Target volume per atom for Nb2PbBi2O9 (I4/mmm) and the pressure that yields it

Target: a volume per atom of 12.002 Å³ for Nb2PbBi2O9 (I4/mmm), within 0.100 Å³. The pressure is varied. Runs use PET-OMAD-S+D3(BJ) in UPET. Runs are available only at 0, 4, 8 and 16 GPa.

At 0 GPa, the first run gives 13.056 Å³. So far the value is too high. The search moves to 4 GPa because pressure lowers the volume per atom. Result: 12.653 Å³. A straight line through the two latest runs meets the target at about 10.5 GPa. At 8 GPa, the nearest setting, the run gives 12.314 Å³. The value moved the right way, not far enough. Going on to 16 GPa gives 11.752 Å³. Settings 8 GPa and 16 GPa bracket the target of 12.002 Å³. Both miss the tolerance. 16 GPa comes closest, with 11.752 Å³. The target would be reached at about 12.4 GPa on a straight line between them.